Search among films that contain germanium for a given work function

One candidate at a time, PBEsol calculations in GPAW give the work function of 9 films that contain germanium, until one reaches 4.425 eV within 0.020 eV.

The table lists the mean nearest-neighbour distance of the candidates, taken from earlier calculations.

```json
[
  {"candidate": "W3Si4Ge2(100)", "crystal structure": "Fmm2", "film": "6.9 Å", "mean nearest-neighbour distance (Å)": 2.54},
  {"candidate": "CaGe2(11-20)", "crystal structure": "P6_3mc", "film": "6.0 Å", "mean nearest-neighbour distance (Å)": 2.63},
  {"candidate": "Nb2GeS(010)", "crystal structure": "Imm2", "film": "5.2 Å", "mean nearest-neighbour distance (Å)": 2.50},
  {"candidate": "Pt2SiGe(100)", "crystal structure": "Pmma", "film": "9.8 Å", "mean nearest-neighbour distance (Å)": 2.45},
  {"candidate": "CoRuSiGe(110)", "crystal structure": "P4mm", "film": "8.8 Å", "mean nearest-neighbour distance (Å)": 2.33},
  {"candidate": "VMo2Si5Ge(010)", "crystal structure": "Cm", "film": "4.5 Å", "mean nearest-neighbour distance (Å)": 2.49},
  {"candidate": "Si2GeC(10-10)", "crystal structure": "P6_3mc", "film": "14.7 Å", "mean nearest-neighbour distance (Å)": 2.02},
  {"candidate": "Ni2SiGe(010)", "crystal structure": "Pmn2_1", "film": "15.8 Å", "mean nearest-neighbour distance (Å)": 2.30},
  {"candidate": "NiPtGe2(100)", "crystal structure": "Pmn2_1", "film": "7.2 Å", "mean nearest-neighbour distance (Å)": 2.38}
]
```

Earlier results for films that contain germanium show that those with a larger mean nearest-neighbour distance mostly have a smaller work function, which guides the choice. The search begins with VMo2Si5Ge(010), at 4.591 eV. The result is too high. Next is W3Si4Ge2(100), whose mean nearest-neighbour distance is larger (2.54 Å), giving 4.431 eV. The result is within tolerance, and the search ends with this crystal after two runs.